### Tuning the volume per atom of InCuSn (P4mm) by pressure

At what pressure does InCuSn (P4mm) have a volume per atom of 20.0 Å³, within 0.1 Å³? SCAN runs in VASP are used to find out. Runs are possible only at 0, 1, 2 and 4 GPa.

The first run, at 0 GPa, gives 20.6 Å³. Because pressure lowers the volume per atom, a value that is too high calls for a move toward 1 GPa. There the result is 20.3 Å³. The last two results, joined by a straight line, point to about 2.0 GPa. At 2 GPa, the closest setting, the value is 20.0 Å³. Close enough to 20.0 Å³. The search stops after three runs.

Every run mentioned so far is collected in the following table, first to last.

| pressure (GPa) | volume per atom (Å³) |
|---|---|
| 0 | 20.6 |
| 1 | 20.3 |
| 2 | 20.0 |